The volume per atom of HfTi3O8 (C2/m) as a function of strain along [001] under uniaxial stress

The question for HfTi3O8 (C2/m) is at which strain along [001] under uniaxial stress its volume per atom reaches 10.975 Å³, within 0.004 Å³. We answer it with PET-OMat-S+D3(BJ) calculations in UPET. The calculations can only be run at the following settings: -1.5, -0.75, 0, +0.75 and +1.5 %.

A first calculation at +1.5 % yields 11.038 Å³. As stretching a crystal usually gives it more volume, and the present value is too high, the search moves towards +0.75 %. With this setting we obtain 11.015 Å³. A straight line through the last two runs reaches the target at about -0.55 %. The nearest setting available is -0.75 %, which gives 10.976 Å³. This result is close enough to the target of 10.975 Å³, and the search stops after three runs.